SiGeN2O (P2_1): setting band gap by strain along [010] under uniaxial stress

At which strain along [010] under uniaxial stress does SiGeN2O (P2_1) reach a band gap of 3.613 eV, within 0.008 eV? Runs with optB88-vdW in CP2K answer this. The crystal structures used here had been relaxed with PBEsol. We can compute at -2, -1, 0, +1 and +2 %, and at no setting in between.

The first calculation, at 0 %, returns 3.719 eV. Result too high, direction unknown. At -2 %: 3.770 eV. Wrong direction. Switching to +1 % gives 3.679 eV. Drawing a line through the last two results gives about +3.2 %. At +2 % the result is 3.616 eV. Close enough to the target of 3.613 eV. Search finished.